Question: at what pressure is the density of states near the Fermi level of Y (hcp) equal to 1.80 states/eV per atom, within 0.01 states/eV per atom? Method: PBE calculations with VASP 6.6.1. The choice is limited to 0, 2, 4 and 8 GPa, the only settings at which runs can be made.

At 0 GPa, the first result is 1.99 states/eV per atom.

The first result, taken at an end of the range, was too high. That leaves settings on one side only, so we go on with 2 GPa, which yields 1.95 states/eV per atom.

From the last two runs, a linear estimate puts the target at about 9.5 GPa. At 8 GPa, the nearest available setting, the result is 1.80 states/eV per atom.

That is close enough to 1.80 states/eV per atom, so we stop.